**A target band gap among crystals that contain silicon**

The task is to find, among 8 crystals that contain silicon, a crystal with a band gap of 2.08 eV, to within 0.10 eV, calculating one candidate at a time with AM05 in SIESTA.

The earlier calculations give us the mean nearest-neighbour distance of every candidate, as the table shows:

| candidate | structure | mean nearest-neighbour distance (Å) |
|---|---|---|
| NiSi2 | fluorite | 2.3334 |
| Ca3SiO | Imma | 2.4984 |
| SiGeO4 | Cmmm | 1.8158 |
| OsSi | P2_13 | 2.3833 |
| CaSi2 | R-3m | 2.6267 |
| ZrTaSi | Pnma | 2.6412 |
| SiO2 | P6_222 | 1.6218 |
| ZrSiGe2O8 | P3m1 | 1.7085 |

Among earlier results for crystals that contain silicon, those with a larger mean nearest-neighbour distance mostly have a smaller band gap, so that is what guides the choice here.

The first candidate is SiO2, with a band gap of 5.70 eV. The value lies above the target. A crystal with a larger mean nearest-neighbour distance should help, so NiSi2 (2.3334 Å) is next, giving 0.00 eV. The value is too low. The next choice is therefore SiGeO4, which has a smaller mean nearest-neighbour distance of 1.8158 Å, and its result is 2.54 eV. If you put the results up on the board next to the rule that guided the search, they say the mean nearest-neighbour distance of the crystal we are looking for ought to lie between 1.8158 Å and 2.3334 Å. When we check the candidates we have not tried yet, though, none of them lands in that range. The nearest result was 2.54 eV, which came from SiGeO4.